### Search over pressure for a target lattice parameter b in Li2P3 (C2/m)

Goal: find the pressure at which Li2P3 (C2/m) has a lattice parameter b of 14.749 Å within 0.020 Å, using PET-OMat-S+D3(BJ) calculations in UPET. Runs are possible only at 0, 1.5, 3, 4.5 and 6 GPa.

A first calculation at 0 GPa returns 15.102 Å. The value so far is too high. Since pressure usually shortens the lattice parameters, the next run moves to 3 GPa, which gives 14.899 Å. Not yet far enough. At 4.5 GPa, further along, the value is 14.816 Å. Drawing a straight line through the last two points puts the target near 5.7 GPa, so 6 GPa comes next and gives 14.741 Å. The target of 14.749 Å is met within the tolerance, and the search is complete after four runs.

Each run named in the text is listed here, earliest first.

| pressure (GPa) | b (Å) |
|---|---|
| 0 | 15.102 |
| 3 | 14.899 |
| 4.5 | 14.816 |
| 6 | 14.741 |